**Searching crystals that contain strontium for a wanted minimum direct gap**

We search 8 crystals that contain strontium for a minimum direct gap of 0.26 eV, within 0.06 eV, calculating one candidate after another with revPBE+D3(BJ) as implemented in CP2K. All calculations start from structures that had already been relaxed with PBE.

The mean atomic mass is already known for each candidate and is listed below.

```
candidate  structure  mean atomic mass (u)
Na5SrCaP3      I-4m2                  33.6
SrSnO3          Pnma                  50.9
SrHgTeO         Cmcm                 108.0
SrZnTeO         Cmcm                  74.1
SrCdTeO         Cmcm                  85.9
SrMgTeO         Cmcm                  63.9
K5SrCaP3       I-4m2                  41.6
Cs5SrCaP3      I-4m2                  88.5
```

Earlier work on crystals that contain strontium suggests a helpful rule for them: where the mean atomic mass is higher, the minimum direct gap is mostly smaller. This guides the choice.

We begin with K5SrCaP3, whose minimum direct gap comes out as 0.54 eV. That is too high, so we turn to a crystal with a higher mean atomic mass: SrSnO3, whose mean atomic mass is 50.9 u. It gives 1.81 eV. This moves away from the target despite the rule of thumb, a reminder that the mean atomic mass is only a rough guide. We continue with SrSnO3 set aside. With the result above the target, we try SrHgTeO, whose mean atomic mass of 108.0 u is higher. Its result is 0.24 eV. This crystal fits the target of 0.26 eV, which ends the search.